# Finding the biaxial strain in the (001) plane that gives Ge4Se5S3 (C2) a target mean nearest-neighbour distance

At which biaxial strain in the (001) plane does the mean nearest-neighbour distance of Ge4Se5S3 (C2) come to 2.3163 Å, within 0.0006 Å? To answer this, PBE calculations are run in Quantum ESPRESSO at several settings. Calculations are possible at -2, -1, 0, +1 and +2 %. Settings in between these values are not covered.

Starting at -2 %, the calculation returns 2.3119 Å.
A result that is too low can be corrected with a known relation, namely that stretching a crystal usually moves its atoms apart. Following it, the search continues at -1 %, which gives 2.3151 Å.
Since the result moved toward the target but fell short, the next setting is +1 %, further in the same direction. It gives 2.3212 Å.
The runs at -1 % and +1 % bracket the target. A run at 0 %, which lies between them, gives 2.3182 Å.
No available setting meets the tolerance. The neighbouring settings -1 % and 0 % give results on either side of 2.3163 Å, and of the two, -1 % comes closest with 2.3151 Å. Interpolating linearly between them places the target near -0.6 %.